We look for the pressure that brings the c-axis Drude plasma energy of PdTe2 (CdI2 type) to 5.50 eV, within 0.05 eV, calculating each setting with PBE in GPAW. We can only run the calculations at 0, 1.5, 3 and 6 GPa.

We start at 0 GPa and get 4.97 eV. The value from the first run, made at the extreme setting, is too low. With only one direction left, we take 1.5 GPa next. The result is 5.26 eV. A straight line through the last two runs reaches the target at about 2.7 GPa. The nearest available setting is 3 GPa, which gives 5.49 eV. The value lies within the tolerance of the target, so no further runs are needed.